Search over strain along [110] under uniaxial stress for a chosen maximum zone-centre phonon frequency without LO shift of Sr3SnO (Pm-3m)

The question is at which strain along [110] under uniaxial stress the maximum zone-centre phonon frequency without LO shift of Sr3SnO (Pm-3m) reaches 263.1 cm⁻¹, within 1.0 cm⁻¹. This is answered by calculations with PET-MAD-S 1.6 in UPET. It should be kept in mind that calculations are possible at -3, -2, -1 and 0 % and at no other settings.

The first run, at −2 %, gives 271.0 cm⁻¹.

As the result is too high and the direction is not yet clear from one point, −1 % was tried as well. This gives 263.5 cm⁻¹.

That lies within the tolerance, and no further runs were needed.